The target for NiCu4 (R-3m) is a volume per atom of 11.664 Å³, within 0.010 Å³. The setting to find is the strain along [0001] under uniaxial stress, and PET-OMat-S calculations in UPET 0.3.1 are used for it. Only a fixed set of settings can be run here: -2.4, -1.2, 0, +1.2 and +2.4 %.

At −1.2 %, the result is 11.459 Å³. So far the result is too low. We know that stretching a crystal usually gives it more volume. That points to 0 %, which gives 11.525 Å³. Drawing a straight line through the last two results gives roughly +2.5 %. The nearest setting we can use is +2.4 %, and it gives 11.670 Å³. This meets the target, and we stop.

Here are the runs from this text, listed in order.

```
strain (%)  volume per atom (Å³)
−1.2                      11.459
0                         11.525
2.4                       11.670
```